**Screening crystals that contain bismuth for a target shear modulus**

Among 10 crystals that contain bismuth, we look for one whose shear modulus equals 14 GPa, within 3 GPa, calculating one candidate after another with MACE-MPA-0 in MACE. From earlier calculations, the formation energy of every candidate is already known:

| candidate | structure | formation energy (eV/atom) |
|---|---|---|
| Na2TaBiO6 | P4/mmm | -1.957 |
| Fe3Bi3S8 | R-3m | -0.222 |
| In3BiAsP | Pm | -0.099 |
| NaTiSnBiO6 | R3 | -2.122 |
| Cd2Bi2O7 | Fd-3m | -1.038 |
| NaRu2BiO6 | P4/mmm | -1.158 |
| Na4Ta2NbBiO12 | I4/mmm | -2.321 |
| Al2In3BiAs4 | R3m | -0.192 |
| Zr5Bi3As | P6_3/mcm | -0.586 |
| LaBiO4 | C2/c | -2.155 |

The search draws on earlier results for crystals that contain bismuth, which show that a higher formation energy mostly comes with a lower shear modulus.

A calculation on LaBiO4 opens the search and returns 48 GPa. To bring the result down toward the target, we choose a higher formation energy: Cd2Bi2O7 with -1.038 eV/atom, giving 53 GPa. Contrary to the rule of thumb, Cd2Bi2O7 lands further from the target, which shows that the formation energy is not the only factor. We continue. Since the value is too high, the next choice is In3BiAsP, with a higher formation energy of -0.099 eV/atom. The calculation returns 14 GPa. The search therefore ends with this crystal as the one sought.